We want to find, among 15 crystals of three elements, one with a density of 4.702 g/cm³ (within 0.200 g/cm³). Each candidate is calculated in turn using r2SCAN in the unnamed plane-wave code. For each candidate, the known mean atomic mass is given in the following table.

```
candidate  structure  mean atomic mass (u)
LiY6Ag         P-6m2                  81.0
Zr3HfN4        P-6m2                  63.5
CaAu2Sn2        C2/m                 134.3
Ta3VO10           Pm                  53.8
CaMg2S3        P-3m1                  30.8
Y2Ga8Co       P4/mmm                  72.2
Ge2BC2        I4/mmm                  36.0
AlInO3        I4/mcm                  38.0
BeSiN2        Pna2_1                  16.3
TaAl5Pt2      I4/mmm                  88.3
Al3InAs4        Pmm2                  61.9
ZrTiGe          Cmcm                  70.6
MnCo5Ni2      I4/mmm                  58.4
Zn3CdO4           Pm                  46.6
Zr4HfSe10       Immm                  88.9
```

In crystals of three elements, the mean atomic mass and density have tended to move together in earlier results: a higher mean atomic mass mostly means a higher density. That guides the search. For the first calculation I took Zr4HfSe10. The result is 6.231 g/cm³. That is too high, so the next candidate should have a lower mean atomic mass: ZrTiGe, with 70.6 u. It gives 6.368 g/cm³. The rule of thumb fails for ZrTiGe, whose result is further off. The mean atomic mass is only part of the picture, so the search continues. Since the result is too high, I moved to a crystal with a lower mean atomic mass, namely Zn3CdO4 (46.6 u), which gives 6.037 g/cm³. Too high, so the next choice is CaMg2S3, whose mean atomic mass is lower at 30.8 u. The result is 2.643 g/cm³. Fitting a straight line to the last two results suggests a mean atomic mass of about 40.4 u. Among the remaining candidates, AlInO3 (38.0 u) is nearest, and it gives 6.387 g/cm³. The linear estimate from the last two results is a mean atomic mass of roughly 34.8 u. Ge2BC2, with 36.0 u, is the closest of those left, and its result is 4.879 g/cm³. So this is the one, and the search ends after six runs.